Matching a target density among crystals that contain iron

Which of 12 crystals that contain iron had a density of 10.583 g/cm³, to within 0.300 g/cm³, was determined by calculating one candidate at a time with PET-OMat-S in UPET.

The table below gave the known mean atomic mass of each candidate.

| candidate | mean atomic mass (u) |
|---|---|
| SrScMnFeO6 (R3) | 33.94 |
| Al3Ga3Fe2 (P2/m) | 50.23 |
| MnFeNiPt (P4mm) | 91.14 |
| BiFeO3 (R3c) | 62.56 |
| Fe4Co3Pd (P4/mmm) | 63.32 |
| FeNi4GeO8 (F-43m) | 35.09 |
| FeCoNiPt (Pm) | 92.14 |
| FeS (P4/nmm) | 43.95 |
| Mn3Fe2Pt (P-3m1) | 78.60 |
| FeNi3 (Fm-3m) | 57.98 |
| Fe5Co3Pt2 (P4/mmm) | 84.62 |
| Al2FeF9 (P-3m1) | 23.40 |

For crystals that contain iron, earlier results showed that the density was mostly higher where the mean atomic mass was higher. The search made use of this.

First, BiFeO3 was calculated, giving 8.035 g/cm³. A result that low called for a higher mean atomic mass. The next candidate, Fe5Co3Pt2, with a mean atomic mass of 84.62 u, gave 11.255 g/cm³. A linear estimate from the last two results placed the target near a mean atomic mass of 80.02 u. The closest remaining candidate was Mn3Fe2Pt, at 78.60 u, which gave 10.479 g/cm³. This crystal met the tolerance, and the search stopped after three runs.